A crystal with the wanted maximum zone-centre phonon frequency without LO shift among crystals that contain thallium

Among 15 crystals that contain thallium, I looked for one with a maximum zone-centre phonon frequency without LO shift of 111 cm⁻¹, within 20 cm⁻¹, calculating one at a time with PBE in VASP 6.6.1. For each candidate, the volume per atom is known from previous calculations:

| candidate | structure | volume per atom (Å³) |
|---|---|---|
| Tl3SbTe3 | R3m | 37.80 |
| AlTlAsP | Pmm2 | 25.77 |
| CsTlPtBr3Cl3 | R3m | 33.33 |
| NbTl3Se4 | I-43m | 32.51 |
| LiTlF4 | R-3m | 12.92 |
| NaTlCl2 | R-3m | 28.48 |
| TlPbI3 | Cmcm | 43.57 |
| RbTlF4 | P4/mbm | 20.35 |
| CsTlBrCl | P4mm | 43.20 |
| Ba2TlReO6 | Fm-3m | 17.70 |
| CsTlI2 | P4/mmm | 44.78 |
| TlAu3O2 | P-3m1 | 22.55 |
| Y3ZnTlP4 | P-43m | 30.32 |
| TlBiS2 | R-3m | 27.84 |
| GaTlSeS | P4/mmm | 23.52 |

The guide here was a trend from earlier results for crystals that contain thallium, in which a larger volume per atom mostly comes with a lower maximum zone-centre phonon frequency without LO shift. I started with LiTlF4, which gave 459 cm⁻¹. The value was above the target. Going to a larger volume per atom meant Y3ZnTlP4, at 30.32 Å³, which gave 296 cm⁻¹. To bring the value down, I chose Tl3SbTe3, with a larger volume per atom of 37.80 Å³, and it gave 153 cm⁻¹. The last two results, joined by a straight line, point to a volume per atom of about 40.00 Å³. Among those left, CsTlBrCl is closest with 43.20 Å³. Its result was 110 cm⁻¹. This one fits, and the search ended after four runs.